For ZnCd3Se3S (Cm), the thickness of a film with (010) faces giving an ionisation energy of 5.97 eV within 0.01 eV is located by calculations with PBEsol in Quantum ESPRESSO. Calculations are available only at the following settings: 4.2, 6.2, 8.3 and 10.4 Å.

Starting at 8.3 Å, the calculation returns 5.86 eV.
This is below the target, and a single run does not show which way to go, so a second run is made at 10.4 Å. It gives 5.77 eV.
The last change moved away from the target. The next run is therefore made at 6.2 Å, in the opposite direction, and gives 5.87 eV.
The result approached the target without reaching it. The next run, at 4.2 Å, continues in that direction and gives 5.97 eV.
This lies within the tolerance of the target value, and the search ends here.

For reference, the runs are tabulated below in the order in which they were made.

| thickness (Å) | ionisation energy (eV) |
|---|---|
| 8.3 | 5.86 |
| 10.4 | 5.77 |
| 6.2 | 5.87 |
| 4.2 | 5.97 |